At which biaxial strain in the (001) plane does the minimum direct gap of GaP (zinc blende) come to 1.83 eV, to within 0.02 eV? We answer this question with PBEsol calculations in VASP 6.6.1. The search is restricted to the settings at which runs can be performed, namely -1.6, -0.8, 0, +0.8 and +1.6 %.

We begin at +1.6 %, which yields 1.56 eV.

The first run was placed at one end of the range of settings, and its result came out too low. Only settings on one side are left to try, so the search moves to +0.8 %, which gives 1.69 eV.

From a linear estimate based on the last two runs, the target should be reached at about -0.06 %. The run at 0 %, the nearest possible setting, gives 1.82 eV.

The result therefore meets the target within the tolerance. In total, three runs were needed.